For CdSe (zinc blende), I searched for the biaxial strain in the (111) plane that sets its band gap to 1.83 eV, within 0.01 eV, using PBE0@PBE in GPAW. All structures were first relaxed with PBEsol, and the calculations start from those. Only the following settings could be computed: 0, +0.8, +1.6 and +2.4 %.

My first run, at 0 %, gives 2.08 eV. At the edge of the available range, the first setting gives a value above the target. The search is thus restricted to one side. Setting +0.8 % is tried next and yields 2.01 eV. The linear estimate from the last two runs is about +2.86 %. The nearest setting I can use is +2.4 %, which gives 1.83 eV. This is within the tolerance, so the search is over.